# Target band gap for SiO2 (Pccn) and the biaxial strain in the (100) plane that yields it

Target: a band gap of 7.52 eV for SiO2 (Pccn), within 0.01 eV. The biaxial strain in the (100) plane is varied. Runs use HSE06@PBE in GPAW. The calculations use structures relaxed beforehand with r2SCAN. Runs are available only at 0, +1, +2 and +3 %.

The search starts at 0 %. The result is 7.56 eV. The first run used the setting at the end of the range, and its value was too high. Only settings on one side remain. The next run uses +2 % and gives 7.41 eV. A straight line through the two latest runs meets the target at about +0.5 %. At +1 %, the nearest setting, the run gives 7.50 eV. Result: no setting found. The target, 7.52 eV, sits between the values for the neighbouring settings 0 % and +1 %. +1 % is nearest with 7.50 eV. A linear estimate places 7.52 eV at about +0.7 %.